Among 14 crystals with the Heusler structure, a crystal with a Fermi velocity of 4.1 ×10⁵ m/s within 0.4 ×10⁵ m/s is sought. The candidates are calculated one after another with WC in Elk 10.4.9. Prior to these calculations, the structures were relaxed with PBEsol. The table below lists the known mean atomic mass of each candidate.

```
candidate  mean atomic mass (u)
MnNi2Si                      50
TaNbSi2                      83
SrCaHg2                     132
Ni2AgSn                      86
LiRh2Sn                      83
ScCdAg2                      93
Li2TiAl                      22
MgCdAg2                      88
NaSrHg2                     128
CdAg2Au                     131
SrCdHg2                     150
TaNbAl2                      82
TiAlRu2                      69
LiPd2Sn                      85
```

The choice of candidates was guided by earlier results for crystals with the Heusler structure, according to which those with a higher mean atomic mass mostly show a higher Fermi velocity. For ScCdAg2, the first crystal calculated, the Fermi velocity comes out as 5.2 ×10⁵ m/s. To lower the result, a crystal with a lower mean atomic mass is selected: TaNbAl2 (82 u). Its calculation yields 4.1 ×10⁵ m/s. The target of 4.1 ×10⁵ m/s is reached within the tolerance, and the search was completed after two runs with this crystal.